Selection of a crystal from crystals that contain germanium by its degree of spin polarisation near the Fermi level

Which of 13 crystals that contain germanium reaches a degree of spin polarisation near the Fermi level of 28.3 %? A deviation of up to 3.0 % is accepted. The candidates are calculated one after the other, using PBE in CP2K. For each candidate, the volume per atom was calculated earlier. The table below collects these values.

```
candidate,structure,volume per atom (Å³)
MnGe2,I4/mcm,15.319
VGe2Pb,R3m,22.368
Co2NiGe,Heusler,11.540
Co2SiGe,Pmn2_1,12.474
Co2PtGe,Heusler,13.153
CoRuSiGe,P4mm,13.232
Ca2VGeO6,P4/mmm,11.094
MnCo2Ge,Heusler,11.766
LaMn2Ge2,I4/mmm,18.585
Ti3Co3Si2Ge,P-62m,13.279
Co2Pt4Ge3,Amm2,14.671
CoGe2,CdI2 type,15.183
Co2PdGe,Heusler,12.950
```

Guide for the search: earlier results for crystals that contain germanium. In these, the degree of spin polarisation near the Fermi level is mostly lower where the volume per atom is larger.

First, MnGe2 is tried. Its degree of spin polarisation near the Fermi level is 22.1 %. The last result is too low. A crystal with a smaller volume per atom is next. This is Co2Pt4Ge3, with a volume per atom of 14.671 Å³. It gives 49.6 %. The last result is too high. A crystal with a larger volume per atom is next. This is CoGe2, with a volume per atom of 15.183 Å³. It gives 29.5 %. This crystal matches the target of 28.3 %. The search is complete after three runs.